This section describes a search among 12 crystals with the antifluorite structure for an electron–phonon coupling constant of 0.25, with a tolerance of 0.01. Calculations are performed with PBEsol in the unnamed code, one candidate at a time. Below, each candidate is listed with its Fermi velocity from earlier calculations.

```
candidate	mean Fermi velocity (×10⁵ m/s)
In2Ag	12.557
Ga2Pt	10.587
In2Pd	11.704
Ir2Sb	9.923
Mg2Cd	9.425
Rh2P	8.941
Ga2Au	11.171
Co2P	4.983
Al2Cu	11.346
In2Pt	11.423
Ir2P	9.885
Al2Pt	9.924
```

Among crystals with the antifluorite structure, earlier results show that the electron–phonon coupling constant is mostly larger where the Fermi velocity is higher. The candidates are chosen with this in mind.

The calculation of Rh2P is carried out first and gives 0.18. A higher Fermi velocity is sought in the next candidate because the last result lies below the target. This leads to Ir2P, with 9.885 ×10⁵ m/s, which gives 0.26. This is within the tolerance around the target of 0.25, so this crystal is the one sought. The search is ended after two runs.